The question here is at which biaxial strain in the (0001) plane the density of HfSeS (P3m1) reaches 7.331 g/cm³, within 0.030 g/cm³. Calculations with PBE+D3(BJ) in the unnamed plane-wave code are used to answer it. Runs are possible at -3, -1.5, 0, +1.5 and +3 % and at no other setting.

At -1.5 %, the first calculation gives 7.152 g/cm³. The value so far is too low. Since stretching a crystal usually lowers its density, the next run moves to -3 %, which gives 7.340 g/cm³. That is within the accepted range of the target, so the search finishes here.